Here's a search through 13 films that contain silicon for an ionisation energy of 5.43 eV (tolerance 0.02 eV). Each ionisation energy is an r2SCAN calculation in the unnamed plane-wave code, done one candidate at a time. The atomic positions and cells were relaxed with PBE first, and the calculations here were run on those structures.

For each candidate, the band gap is already available from earlier calculations:

| candidate | crystal structure | film | band gap (eV) |
|---|---|---|---|
| SiGe2Pb(010) | Cm | 4.2 Å | 0.5 |
| Si3GeSn2C4(11-20) | P3m1 | 3.4 Å | 1.1 |
| Si3Ge2Sn2C3(11-20) | R3m | 7.3 Å | 0.3 |
| Si3GeSnC3(11-20) | P3m1 | 6.8 Å | 0.5 |
| Si2GeSn(11-20) | P3m1 | 6.1 Å, H-capped | 2.1 |
| Si2GeC(110) | Pmc2_1 | 15.1 Å | 0.8 |
| Si2Ge5C3(11-20) | R3m | 6.9 Å | 0.3 |
| SiGe(10-10) | R-3m | 3.4 Å, H-capped | 2.5 |
| SiSnC2(11-20) | P6_3mc | 8.4 Å | 0.5 |
| NbSiC2(11-20) | P3m1 | 4.8 Å | 0.4 |
| Al4SiC2(11-20) | R-3m | 7.1 Å | 0.5 |
| Si4Ge2SnC3(11-20) | R3m | 3.5 Å | 0.7 |
| Si3Ge3Sn2C2(010) | Cm | 3.8 Å | 1.0 |

What helps here is that, in earlier results for films that contain silicon, a larger band gap has mostly come with a higher ionisation energy. So the band gap can guide which one to check.

1. Starting with SiGe2Pb(010), the calculated ionisation energy is 4.81 eV.
2. That's below the target. Next is Si2GeSn(11-20), whose band gap is larger at 2.1 eV, and it gives 5.21 eV.
3. Too low means going to a larger band gap. For SiGe(10-10) (band gap 2.5 eV) the result is 5.43 eV.

This crystal fits 5.43 eV, which means the search is over after three runs.